**Which crystal to pick among crystals of space group P3m1 that contain sulfur for a target mean nearest-neighbour distance**

The goal here is to find, among 8 crystals of space group P3m1 that contain sulfur, one with a mean nearest-neighbour distance of 2.4204 Å, within 0.0100 Å. Candidates were calculated one after another with TPSS in VASP.

Below are the candidates with their mean atomic mass, a property known in advance.

```
candidate  mean atomic mass (u)
AgGaS2                    60.43
MgPb2Se2S                104.78
Cd2HgSeS2                 94.75
MgCd2Se2S                 73.19
Hg2SeS                   128.05
AlAgS2                    49.74
CdHgSeS                  106.01
Zn2HgSeS2                 79.07
```

For crystals of space group P3m1 that contain sulfur, previous calculations suggest a simple rule: where the mean atomic mass is higher, the mean nearest-neighbour distance is mostly larger. The next candidate is picked accordingly. First in line is Hg2SeS. Its mean nearest-neighbour distance is 2.6335 Å. The result lies above the target. We therefore moved to a lower mean atomic mass and tried Cd2HgSeS2 (94.75 u), which gives 2.6026 Å. Since the value is too high, the next candidate should have a lower mean atomic mass. That is AgGaS2, at 60.43 u, and it yields 2.4551 Å. Drawing a straight line through the two most recent results gives a mean atomic mass of roughly 52.36 u. Among those left, AlAgS2 (49.74 u) is nearest, and its result is 2.4177 Å. The search is finished: this is the crystal that was sought, found after four runs.